# Finding the shear strain between [0001] and [11-20] that gives NaLiNb2O6 (R3) the wanted band gap

The question here is what shear strain between [0001] and [11-20] brings the band gap of NaLiNb2O6 (R3) to 3.09 eV, to within 0.01 eV. Calculations with PBEsol in VASP answer it. Calculations were possible at 0, +0.75, +1.5 and +2.25 %, and at no other settings.

At +2.25 % the result is 3.03 eV.

First run: an extreme setting, and the value is too low. There is nothing further out in that direction, so the search moves the other way. +1.5 % gives 3.06 eV.

The last two runs, joined by a straight line, hit the target at roughly +0.75 %. +0.75 % is the nearest setting I can use, and it gives 3.10 eV.

That meets the target of 3.09 eV within the tolerance. The search is finished.